Target mean nearest-neighbour distance in crystals of space group I-4m2

The search looks among 10 crystals of space group I-4m2 for one with a mean nearest-neighbour distance of 2.578 Å ± 0.040 Å. Candidates are calculated one by one with SevenNet-l3i5 in SevenNet.

The mean atomic mass of each candidate is already known and listed below.

| candidate | mean atomic mass (u) |
|---|---|
| AlCuPt2 | 120.2 |
| Sc2InN3 | 41.1 |
| LaMnRuSi2 | 70.2 |
| Hf2SiGeO8 | 48.8 |
| GeBi2Te2Se2 | 129.1 |
| AlGa2Sb3 | 88.6 |
| VInSi2O8 | 29.2 |
| NbAlO4 | 30.6 |
| Al2InSbAs2 | 73.4 |
| Ga4InAs5 | 76.8 |

The search draws on a trend seen earlier for crystals of space group I-4m2: a higher mean atomic mass mostly comes with a larger mean nearest-neighbour distance.

First, GeBi2Te2Se2 is calculated. Its mean nearest-neighbour distance is 2.922 Å. Since the value is above the target, the next candidate has a lower mean atomic mass: AlGa2Sb3 at 88.6 u, giving 2.680 Å. A straight line through the last two results puts the target at a mean atomic mass of about 71.5 u. Of the remaining crystals, LaMnRuSi2 comes nearest (70.2 u) and gives 2.571 Å. This crystal meets the target of 2.578 Å, and the search stops here.